We searched 10 crystals of space group F222 for one with a shear modulus of 136 GPa, within 2 GPa. Each candidate was calculated in turn with PET-MAD-S 1.6 in UPET 0.3.1. The table below lists the volume per atom of each candidate from earlier calculations.

```
candidate,volume per atom (Å³)
ZrTiSi2Ge2,16.27
TiNbSi4,14.21
TiMoSi2Ge2,14.36
TiWSi4,13.50
TiNbSi2Ge2,15.12
ZrNbGe4,17.11
ZrWSi4,14.72
Cd2CuAuPb2,22.29
TiTaSi2Ge2,14.99
TiVSi2Ge2,14.09
```

For crystals of space group F222, earlier results show that the shear modulus is mostly lower where the volume per atom is larger. The search made use of this.

The first calculation, for TiVSi2Ge2, gives 110 GPa. The result falls short of the target. TiWSi4, with its smaller volume per atom of 13.50 Å³, gives 136 GPa. Its value matches 136 GPa within the tolerance, so this crystal is the one we looked for.